# Tuning the Fermi velocity of MgAg (CsCl type) by biaxial strain in the (001) plane

Which biaxial strain in the (001) plane gives MgAg (CsCl type) a Fermi velocity of 13.136 ×10⁵ m/s, within 0.010 ×10⁵ m/s? This is determined with r2SCAN in the unnamed code. Runs are possible only at the following settings: 0, +1.5, +3 and +4.5 %.

The first run, at 0 %, gives 13.254 ×10⁵ m/s. The result of the first run, made at an end of the range, is too high. Only settings on one side are left, and +3 % comes next, giving 13.143 ×10⁵ m/s. That is close enough to the target, so the search stops here.